The question here is at which biaxial strain in the (0001) plane the minimum optical phonon frequency of TaP (WC type) reaches 342.55 cm⁻¹, within 0.80 cm⁻¹. We'll answer it with PET-OMat-S calculations in UPET. Keep in mind that the choices are -1.2, 0, +1.2 and +2.4 %. We can't do a run at any other setting.

The first run, at 0 %, gives 337.20 cm⁻¹. We're under the target. To see which way things go, we try +2.4 %, and that gives 326.47 cm⁻¹. A straight line through the last two runs hits the target at about -1.2 %. The nearest setting we can use is -1.2 %, which gives 343.04 cm⁻¹. That's within the tolerance of the target, so we can stop here.